### Screening crystals that contain palladium for a given value of maximum atomic spin moment

The maximum atomic spin moment of 11 crystals that contain palladium is calculated one by one with LAK in VASP until one comes within 0.07 μB of 3.28 μB. Before these calculations, the structures were relaxed with PBE.

Earlier calculations provide the density of states near the Fermi level for every candidate, as listed in the table.

| candidate | DOS within 0.2 eV of the Fermi level (states/eV per atom) |
|---|---|
| MnPdAs (P-62m) | 0.284 |
| Co2NiPd (P-6m2) | 0.958 |
| CoPd (P-3m1) | 0.704 |
| Co2PdRuGe2 (P-6m2) | 1.009 |
| Fe3PdN (Pm-3m) | 0.560 |
| Fe2Ag3Pd3 (P4mm) | 0.775 |
| FeCoPd2 (Pmm2) | 0.602 |
| Fe5Pd3Pt2 (R-3m) | 0.818 |
| VPd3 (I4/mmm) | 0.778 |
| Fe2CoNi4Pd (C2/m) | 0.394 |
| Ni7Pd (Fm-3m) | 0.919 |

Since earlier results for crystals that contain palladium show that those with a higher density of states near the Fermi level mostly have a smaller maximum atomic spin moment, the density of states near the Fermi level of each candidate offered a guide to where its maximum atomic spin moment would lie.

For the first candidate, Fe3PdN, the calculated maximum atomic spin moment is 3.02 μB. The result lies below the target. The next candidate therefore has a lower density of states near the Fermi level: Fe2CoNi4Pd, at 0.394 states/eV per atom, which gives 3.26 μB. This crystal is the one that was looked for, and the search ends after two runs.